Adjusting strain along [0001] under uniaxial stress to reach a target mean nearest-neighbour distance in InAgAu2Sn (P3m1)

This search looks for the strain along [0001] under uniaxial stress that brings the mean nearest-neighbour distance of InAgAu2Sn (P3m1) to 2.8317 Å within 0.0010 Å. All runs use PET-OMat-S in UPET. Runs are possible only at the following settings: 0, +1.5, +3 and +4.5 %.

The first run, at 0 %, gives 2.8127 Å. The value so far is too low. Because stretching a crystal usually moves its atoms apart, the next run uses +3 %, which gives 2.8249 Å. The linear estimate through the last two points is about +4.7 %. At +4.5 %, the nearest setting available, the result is 2.8319 Å. That is close enough to 2.8317 Å, and the search stops after three runs.